For AlGa2In3N6 (Cm), the strain along [001] under uniaxial stress is varied until the band gap reaches 0.600 eV within 0.004 eV. All runs use PBE in Quantum ESPRESSO. Runs are available only at the following settings: -1, -0.5, 0, +0.5 and +1 %.

The first run, at 0 %, gives 0.556 eV. The result lies below the target. To find the direction, a second run at +0.5 % is needed, and it gives 0.537 eV. The last two runs define a straight line that meets the target at about -1.16 %. The nearest possible setting, -1 %, yields 0.600 eV. That lies within the tolerance, which ends the search.